## Locating a chosen Debye temperature within crystals that contain ruthenium

I looked for a crystal among 12 crystals that contain ruthenium with a Debye temperature of 589 K, within 10 K, calculating the Debye temperature for one candidate at a time with PET-MAD-S 1.6 in UPET. For reference, the candidates and their mean nearest-neighbour distance, known from earlier calculations, are:

| candidate | mean nearest-neighbour distance (Å) |
|---|---|
| AlRu (P2_13) | 2.47 |
| TiRu (CsCl type) | 2.66 |
| Al5RuW2 (P4/mmm) | 2.68 |
| Hf3Ru2 (P6_3/m) | 2.62 |
| Al4RhRu3 (Im-3m) | 2.58 |
| ScAl2Ru3 (P-3m1) | 2.62 |
| LaRu3B2 (P6/mmm) | 2.35 |
| ZrHfRu2N4 (P2/m) | 2.19 |
| AgIrRuMo (P3m1) | 2.69 |
| TaVRu2 (P4/mmm) | 2.62 |
| RuP2 (Pnnm) | 2.27 |
| Al3CuRu2 (P4/mmm) | 2.55 |

For crystals that contain ruthenium, earlier calculations show that the Debye temperature mostly falls as the mean nearest-neighbour distance rises: a larger mean nearest-neighbour distance usually comes with a lower Debye temperature. This guided my choice. The first candidate is AlRu, whose Debye temperature comes out as 453 K. To raise the result, I turned to RuP2, which has a smaller mean nearest-neighbour distance of 2.27 Å. Its result is 595 K. This crystal is therefore the one I was looking for.